Setting the maximum zone-centre phonon frequency without LO shift of SiGe (wurtzite) through the biaxial strain in the (0001) plane

We want to know at which biaxial strain in the (0001) plane the maximum zone-centre phonon frequency without LO shift of SiGe (wurtzite) comes to 372.32 cm⁻¹, give or take 2.00 cm⁻¹. The calculations were done with PBEsol in VASP 6.6.1. Keep in mind that we can run it at 0, +1, +2 and +3 %, and at no other setting.

The first run, at +1 %, gave 399.95 cm⁻¹. This is above the target, but a single run doesn't show which way to move. A second run at 0 % gave 404.07 cm⁻¹. The result moved away from the target, so I went to the other side, to +2 %, which gave 395.70 cm⁻¹. The direction was right, but the step was too small. The next run, at +3 %, gave 372.66 cm⁻¹. With 372.66 cm⁻¹ at +3 %, the target is met. In all, this took four runs.